Find, with PBEsol in GPAW, the strain along a shortest lattice vector under uniaxial stress that gives Mo2SeS3 (single layer) an electron affinity of 4.022 eV within 0.008 eV. Runs are possible only at -1.6, -0.8, 0, +0.8 and +1.6 %.

At 0 %: 4.057 eV. The value exceeds the target. A second run at +0.8 %, to find the direction, gives 4.102 eV. A linear estimate puts the target at about -0.62 %, so -0.8 % is next and gives 4.017 eV. The result is close enough to 4.022 eV, so the search is complete after three runs.

The table below gathers these runs in sequence.

```
strain (%)	electron affinity (eV)
0	4.057
0.8	4.102
-0.8	4.017
```